We search 9 crystals of space group P2_1/m that contain silicon for a formation energy of −0.326 eV/atom, within 0.010 eV/atom, with one optB88-vdW calculation in SIESTA 5.4.2 per candidate.

Earlier calculations give the following values of volume per atom for the candidates.

```
candidate   volume per atom (Å³)
CoNiPd2Si4                 13.36
Ni2SiGe                    13.21
HfTiSiGe                   16.90
HfTaSiGe                   17.13
ZrHfSiGe                   18.22
TiMoSi2                    14.81
HfNbSiGe                   17.22
Pt2SiGe                    16.60
HfWSiGe                    16.73
```

Since earlier results for crystals of space group P2_1/m that contain silicon show that a larger volume per atom mostly goes with a lower formation energy, the choice follows this trend.

The first candidate, ZrHfSiGe, gives −0.737 eV/atom.

Being too low, the result calls for a smaller volume per atom. TiMoSi2, with 14.81 Å³, gives −0.410 eV/atom.

A linear estimate from the last two results places the target at a volume per atom of about 13.93 Å³. The closest remaining candidate is CoNiPd2Si4, at 13.36 Å³, which gives −0.326 eV/atom.

This result is within tolerance of the target, so this is the crystal sought.